We want to find, among 9 crystals that contain nickel, one with an effective electron mass of 0.298 mₑ, give or take 0.070 mₑ. Candidates are calculated one after another with PBE in SIESTA 5.4.2. Earlier calculations give the following band gaps for the candidates.

\begin{tabular}{lrr}
\hline
candidate & structure & band gap (eV) \\
\hline
TiNiSi & half-Heusler & 0.784 \\
NiH2SeO5 & C2/c & 1.101 \\
TiNiGe & half-Heusler & 0.663 \\
HfNiSi & half-Heusler & 0.737 \\
MgNiF4 & Cmmm & 1.356 \\
ZnNiO2 & P1 & 0.307 \\
Li2NiH4 & I4/mmm & 0.314 \\
MgNiO2 & Fd-3m & 1.137 \\
LiNiClO6 & P312 & 1.022 \\
\hline
\end{tabular}

Earlier results for crystals that contain nickel show that those with a larger band gap mostly have a larger effective electron mass, which guides the choice. For LiNiClO6, the first candidate, the calculated effective electron mass is 2.668 mₑ. This is above the target, so we move to a crystal with a smaller band gap, namely ZnNiO2 (0.307 eV), which gives 0.287 mₑ. The result meets the target of 0.298 mₑ, so this is the crystal we wanted.